We want to find, among 10 films that contain magnesium, a crystal with a density of states near the Fermi level of 0.565 states/eV per atom, allowing 0.008 states/eV per atom either way. The density of states near the Fermi level is calculated for one candidate after another with PBEsol in VASP.

From earlier calculations, we already know the mean nearest-neighbour distance of each candidate. They are listed here.

| candidate | crystal structure | film | mean nearest-neighbour distance (Å) |
|---|---|---|---|
| MgSb2(010) | P2_1/m | 8.1 Å | 2.8441 |
| MgIn2(010) | C2/m | 6.5 Å | 3.1561 |
| Mg3NiC4(010) | Immm | 6.5 Å | 1.7625 |
| MgGaIn2(110) | I-4m2 | 8.8 Å | 3.0831 |
| LiMg2(10-10) | P-3m1 | 10.9 Å | 3.0482 |
| LiMgPtSn(110) | F-43m | 4.5 Å | 2.6787 |
| Mg3Sc(111) | Cu3Au type | 10.3 Å | 3.0721 |
| Mg2AgSn2(001) | I4_1/amd | 10.5 Å | 2.7976 |
| Mg5In(10-10) | P-62m | 19.2 Å | 3.1098 |
| MgCu3(11-20) | R-3m | 4.1 Å | 2.4750 |

Among films that contain magnesium, earlier results show that the density of states near the Fermi level is mostly higher when the mean nearest-neighbour distance is larger. This guides our choice of candidate. Starting with Mg3NiC4(010), we get a density of states near the Fermi level of 0.444 states/eV per atom. To bring the value up toward the target, we try MgCu3(11-20), with a larger mean nearest-neighbour distance of 2.4750 Å. The result is 0.363 states/eV per atom. The result for MgCu3(11-20) moved away from the target, against the rule of thumb. So the mean nearest-neighbour distance is not all that counts, and we go on with the search. We are below the target, so we go to LiMg2(10-10), whose mean nearest-neighbour distance of 3.0482 Å is larger. This gives 0.476 states/eV per atom. Too low. The next candidate should have a larger mean nearest-neighbour distance, so we take MgIn2(010), at 3.1561 Å, and get 0.564 states/eV per atom. This lies within the tolerance, so the search ends with this crystal.